## Data for crystals that contain tungsten: locating a given density of states near the Fermi level

Which of 12 crystals that contain tungsten has a density of states near the Fermi level of 0.59 states/eV per atom, within 0.01 states/eV per atom? To answer this, the density of states near the Fermi level is calculated for one candidate at a time with SCAN in GPAW 26.7.0. The geometries were taken from an earlier relaxation with r2SCAN.

The table below gives the known mean atomic mass of each candidate.

```
candidate         mean atomic mass (u)
HfTiW2Si4 (Pmm2)                 88.30
HfNbW2Si4 (Pmm2)                 93.93
HfWN2 (P-6m2)                    97.59
PtW (Pmma)                      189.46
WAs (I4_1md)                    129.38
TaW2Si4Ge2 (Cm)                  89.58
HfVW2Si4 (Pmm2)                  88.68
WSi2 (I4/mmm)                    80.00
NbW2Si5Ge (Cm)                   74.85
WMo3 (P2/m)                     117.92
Ta2WSi6 (C222)                   79.36
TaNbW2Si5 (Cm)                   86.88
```

Earlier results for crystals that contain tungsten show that those with a higher mean atomic mass mostly have a higher density of states near the Fermi level. This trend, which holds for crystals that contain tungsten, guides the choice of candidates.

The first candidate is HfNbW2Si4, with a density of states near the Fermi level of 0.39 states/eV per atom.

Too low, so the search moves to a higher mean atomic mass. WAs, at 129.38 u, yields 0.59 states/eV per atom.

The search therefore ends here, after two runs, with this crystal as the answer.